Looking for the pressure that gives Sn2AsI (R-3m) the wanted lattice parameter c

Task: tune the pressure until Sn2AsI (R-3m) has a lattice parameter c of 22.171 Å, within 0.030 Å. All runs are LDA in SIESTA. The available settings are limited to 0, 1.5, 3 and 6 GPa, and the answer must be sought among these.

We started at 3 GPa and got 21.986 Å. With the value too low and knowing that pressure usually shortens the lattice parameters, we step over to 1.5 GPa. That run gives 22.155 Å. That is within the tolerance, so the search stops here after two runs.